**Density of Ag (hcp) as a function of share of Ag replaced by Cu**

This section describes a search for the share of Ag replaced by Cu that brings the density of Ag (hcp) to 9.025 g/cm³, within a tolerance of 0.040 g/cm³. All runs used optB88-vdW in SIESTA 5.4.2. Runs could be performed only at 0, 25, 50, 87.5 and 100 %.

The first run, at 25 %, gives 9.767 g/cm³. Because the value is too high and one run gives no direction, we made a second run at 87.5 %. This yields 9.036 g/cm³. This is within the tolerance, so the search is complete.